Finding the share of Se replaced by Te that gives Zn2Cd3Se2S3 (Cm) a chosen volume per atom

At what share of Se replaced by Te does the volume per atom of Zn2Cd3Se2S3 (Cm) reach 24.2 Å³, to within 0.1 Å³? We answer this with calculations using PBEsol in VASP. The choice is restricted to 0, 25, 50, 75 and 100 %, since these are the only settings at which a run can be made.

The search opens with a run at 50 %, which gives 24.6 Å³. Too high, then. One point says nothing about direction, so we add a run at 25 % and obtain 24.2 Å³. This result lies within the tolerance, which completes the search.